**Finding the share of Cd replaced by Zn that gives CdS (zinc blende) a target volume per atom**

We want to find the share of Cd replaced by Zn at which CdS (zinc blende) has a volume per atom of 22.08 Å³, to within 0.30 Å³, using Stillinger-Weber in LAMMPS 22 Jul 2025. Because runs can only be done at 0, 25, 50, 75 and 100 %, the question has to be settled at one of these settings.

At 25 %, the first calculation yields 23.54 Å³. Since the value is too high and one point alone gives no direction, we try 75 % next, which yields 21.08 Å³. Drawing a straight line through the last two results puts the target near 55 %, so we run at 50 %, the closest setting available, and get 22.16 Å³. This lies within the tolerance of the target, so the search ends here, after three runs.